Setting the minimum direct gap of CsPbF3 (cubic perovskite) by variation of biaxial strain in the (001) plane

This entry records a search for the biaxial strain in the (001) plane at which CsPbF3 (cubic perovskite) has a minimum direct gap of 2.64 eV, to within 0.01 eV. All runs use PBE in GPAW 26.7.0. No settings other than -2, -1, 0, +1 and +2 % could be computed in this series.

Starting at 0 %, the calculation yielded 2.87 eV. As the value is too high and the direction is not yet known, a second point was calculated at +1 %. The result was 2.90 eV. That step increased the distance to the target. The search was therefore continued on the other side, at -1 %, giving 2.76 eV. A linear estimate from the last two results places the target near -2.7 %. The run at -2 %, the closest setting available, gave 2.64 eV. This result falls within the accepted tolerance around the target of 2.64 eV. No further setting was tested.